**Locating a crystal with a given density among crystals of space group P1 that contain oxygen**

Using SIESTA with LDA, we calculate the density of 9 crystals of space group P1 that contain oxygen, one at a time, looking for a value of 6.5 g/cm³ within 0.1 g/cm³.

The following table gives the known mean atomic mass for each candidate.

\begin{tabular}{lr}
\hline
candidate & mean atomic mass (u) \\
\hline
Nb2SbAsO8 & 43 \\
NbWMo2O8 & 50 \\
AlGa3Pb2O8 & 56 \\
Al3GaPb2O8 & 50 \\
V2SbAsO8 & 36 \\
AlGa6InO12 & 38 \\
SnPb2O4 & 85 \\
Ta2SbAsO8 & 57 \\
Sc2TaNbO8 & 41 \\
\hline
\end{tabular}

In earlier results for crystals of space group P1 that contain oxygen, crystals with a higher mean atomic mass have usually had a higher density. The search makes use of this trend. We start with SnPb2O4. Its density is calculated to be 8.5 g/cm³. Since the value is too high, we try AlGa3Pb2O8, whose mean atomic mass is lower at 56 u. The result is 6.5 g/cm³. That is within the tolerance, so the search ends here after two runs.